We screen 14 crystals that contain yttrium for a density of 7.3 g/cm³, within 0.2 g/cm³, calculating one candidate after another with revPBE in GPAW.

Known values of the mean atomic mass for the candidates:

| candidate | structure | mean atomic mass (u) |
|---|---|---|
| Y2MgAu2Sn | P3m1 | 119.13 |
| Li2Y2MgSn | P-6m2 | 55.78 |
| YAlO3 | R-3c | 32.78 |
| YPtBi | half-Heusler | 164.32 |
| YPt5 | P6/mmm | 177.38 |
| YGe2Pb2 | P-3m1 | 129.71 |
| Y2ZnHg | Heusler | 110.95 |
| YAl2GaN4 | P3m1 | 33.58 |
| YTe | WC type | 108.25 |
| YHSe | P-6m2 | 56.30 |
| Y3PbC | Pm-3m | 97.19 |
| YAlGaN3 | Imm2 | 37.94 |
| LaYO3 | P3m1 | 55.16 |
| YTe | zinc blende | 108.25 |

The choice is guided by earlier results for crystals that contain yttrium: where the mean atomic mass is higher, the density is mostly higher as well. Y3PbC comes first and gives 6.7 g/cm³. The value is below the target. A candidate with a higher mean atomic mass, YTe (WC type) at 108.25 u, gives 6.0 g/cm³. With YTe (WC type), the result moved away from the target despite its mean atomic mass. The mean atomic mass is thus only a partial guide, and the search proceeds. To raise the result, YGe2Pb2 is chosen for its higher mean atomic mass of 129.71 u. It gives 7.2 g/cm³. With the target of 7.3 g/cm³ met within tolerance, this crystal ends the search. In total, three runs were made.